# Target band gap for GaP (wurtzite): a scan over share of Ga replaced by In

The target is a band gap of 1.563 eV for GaP (wurtzite), with a tolerance of 0.040 eV. The setting varied is the share of Ga replaced by In. Each run uses mBJ in VASP. The geometries used here come from an earlier relaxation with PBE. Only the settings 0, 33.3, 66.7, 83.3 and 100 % were available for the runs.

At 33.3 %, the calculation yields 2.078 eV. The value is too high. A single run cannot show the trend, so we also run at 0 %. That gives 2.205 eV. The direction of the last step was wrong. A run at 66.7 %, on the other side, yields 1.797 eV. The direction was right, but the step was too small. A run at 83.3 % goes further and yields 1.554 eV. The result is within the tolerance. No further runs are needed.